The task: find the biaxial strain in the (001) plane at which Ge2BiSbTe5 (Cm) has a band gap of 0.25 eV, give or take 0.01 eV. Calculations with r2SCAN+rVV10, run in VASP, will answer it. One detail to keep in mind is that the crystal structures were relaxed with r2SCAN before these calculations were made. You cannot pick any value you like here. Runs are possible at -2.25, -1.5, -0.75 and 0 %, and at no other settings.

To begin, a run at 0 % yields 0.18 eV.

Because we started at an extreme setting and the result was too low, there is only one direction left to go. Next comes -0.75 %, which gives 0.21 eV.

A straight line through the last two runs reaches the target at about -1.75 %. The nearest available setting is -1.5 %, which gives 0.25 eV.

Since this lies within the tolerance, no further runs are needed.